Using SevenNet-l3i5 in SevenNet, we calculated the bulk modulus for one candidate at a time in order to find which of 13 crystals that contain magnesium reaches 115.71 GPa within 4.00 GPa. The table below gives the volume per atom of every candidate as known from previous calculations.

| candidate | volume per atom (Å³) |
|---|---|
| Mg3Cd3SeS5 (P3m1) | 25.294 |
| MgZn4S5 (R3m) | 20.785 |
| Mg6TeS5 (P3m1) | 24.766 |
| LiMg2Au (P-3m1) | 18.675 |
| MgZnSe2 (Cmmm) | 26.557 |
| MgZn3Se4 (Pm-3m) | 19.817 |
| Mg2HgTe2Se (P3m1) | 32.806 |
| MgZn4Te2Se3 (R3m) | 26.820 |
| MgO (P6_3mc) | 12.300 |
| MgMn2B2 (Cmmm) | 10.045 |
| Mg3AlGaO6 (R3m) | 11.150 |
| Mg5ZnSi2O10 (C2/m) | 10.795 |
| MgZn2HgTe4 (I-42m) | 32.529 |

The selection relied on a trend seen in earlier results for crystals that contain magnesium, in which a larger volume per atom usually accompanies a lower bulk modulus. MgZn3Se4 was calculated first, with a bulk modulus of 68.45 GPa. Since the value was too low, Mg3AlGaO6 was calculated next, its volume per atom of 11.150 Å³ being smaller. The result was 149.66 GPa. Fitting a straight line to the last two results suggests a volume per atom of roughly 14.773 Å³. MgO, at 12.300 Å³, is the closest of the candidates left and gave 115.36 GPa. This crystal thus satisfies the target of 115.71 GPa and concludes the search.